Effect of share of Al replaced by Ga on the band gap of LiAlO2 (R-3m), with a target value in view

I search for the share of Al replaced by Ga that brings the band gap of LiAlO2 (R-3m) to 6.2 eV ± 0.1 eV, calculating with PBE0@PBE in GPAW. Before these calculations, all structures were relaxed with PBE. The settings I can compute are limited to 0, 33.3, 66.7 and 100 %.

At 33.3 %, the result is 7.5 eV.

Too high so far. I probe 0 % to see which way the value moves, and obtain 8.7 eV.

A straight line through the last two runs reaches the target at about 69 %. The nearest available setting is 66.7 %, which gives 6.7 eV.

The value moved the right way but stopped short, so I try 100 %, further along. It gives 6.2 eV.

The value is close enough to 6.2 eV, so I end the search after four runs.

For reference, I give the full list of runs in the order in which they were carried out.

<table>
<tr><th>share replaced (%)</th><th>band gap (eV)</th></tr>
<tr><td>33.3</td><td>7.5</td></tr>
<tr><td>0</td><td>8.7</td></tr>
<tr><td>66.7</td><td>6.7</td></tr>
<tr><td>100</td><td>6.2</td></tr>
</table>